# Zr3Ti3C2N4 (Pmm2): matching a target uniaxial stress by varying the strain along [010] under uniaxial stress

The question was at which strain along [010] under uniaxial stress the uniaxial stress of Zr3Ti3C2N4 (Pmm2) reached 8.031 GPa, within 1.000 GPa. We answered it with r2SCAN calculations in VASP 6.6.1. The available settings were -2.4, -1.2, +1.2 and +2.4 %. No others could be used.

At +2.4 %, the first run gave 10.269 GPa.

We had a value that was too high. The physics was clear: more stretching needs more tensile stress. So +1.2 % came next. Its result was 5.487 GPa. Results for the neighbouring settings +1.2 % and +2.4 % bracketed the target of 8.031 GPa. Neither was close enough. The best was +2.4 %, with 10.269 GPa. A straight line between the two results hit the target at about +1.8 %. No setting was found.